For Ge3N4 (P6_3/m), the biaxial strain in the (0001) plane giving a band gap of 1.61 eV (within 0.02 eV) is determined by PBE calculations in VASP 6.6.1. The available settings are limited to -1, -0.5, 0, +0.5 and +1 %.

A first run at 0 % gives 1.72 eV. Since the value is too high and one point gives no direction, +0.5 % is tried next, giving 1.60 eV. The result is within tolerance, which ends the search after two runs.